Among 11 films with (110) faces, we search for an electron affinity of 0.86 eV, with a tolerance of 0.10 eV. The electron affinity is calculated for one candidate after another, with PBEsol in GPAW 26.7.0. The structures used here come from an earlier relaxation with LDA.

Earlier calculations give the band gap for each candidate. They are listed in the table below.

```
candidate	crystal structure	film	band gap (eV)
CaF2(110)	fluorite	9.4 Å	5.774
InSb(110)	–	11 Å, Sb at the surface	0.543
CdTe(110)	zinc blende	9.1 Å	1.479
Ta2O5(110)	Cmmm	11.0 Å	2.382
SiS2(110)	I-42d	17.1 Å	2.395
SrO(110)	rock salt	9.0 Å	1.710
ZrHfO4(110)	I4_1/a	7.1 Å	3.485
InCuTe2(110)	I-42d	6.5 Å	0.264
ZrSnS4(110)	Imma	7.6 Å	0.926
GaSb(110)	zinc blende	17.1 Å	0.476
In5Bi2Sb3(110)	–	11 Å, Bi at the surface	0.470
```

Among films with (110) faces, a larger band gap mostly goes with a smaller electron affinity. This is known from earlier results. It guided my choice. Our first candidate is SiS2(110), with a calculated electron affinity of 3.98 eV. That value is too high. We move to a larger band gap and take CaF2(110), whose band gap is 5.774 eV. The result is 0.85 eV. This is within the tolerance. So this crystal is the one, found after two runs.